The task is to find the strain along [0001] under uniaxial stress at which Al2O3 (R-3c) has a maximum zone-centre phonon frequency without LO shift of 712.0 cm⁻¹, to within 1.0 cm⁻¹. The calculations use PBE in GPAW. The data set covers the settings 0, +0.8, +1.6 and +2.4 % and no others.

A first calculation at 0 % yields 719.7 cm⁻¹. The search began at one boundary of the settings, where the value proved too high. Moving to the only side left, it tries +0.8 % and finds 714.0 cm⁻¹.

Going on in the same direction, the next calculation is at +1.6 %. It gives 708.4 cm⁻¹. No available setting meets the target. Of the neighbouring settings +0.8 % and +1.6 %, whose results bracket 712.0 cm⁻¹, neither is close enough, and +0.8 % comes nearest with 714.0 cm⁻¹. Linear interpolation between them puts the target at about +1.09 %.